For MgAg (CsCl type), we search for the pressure that gives an elastic constant C12 of 75 GPa within 2 GPa. The calculations use PBEsol in VASP 6.6.1. Only the settings 0, 2.5, 5 and 10 GPa are open to calculation.

We start at 5 GPa and obtain 85 GPa.

Since the result is too high and one run does not fix the direction, a second run follows at 2.5 GPa. It gives 74 GPa.

The value falls within the tolerance, and the search concludes here.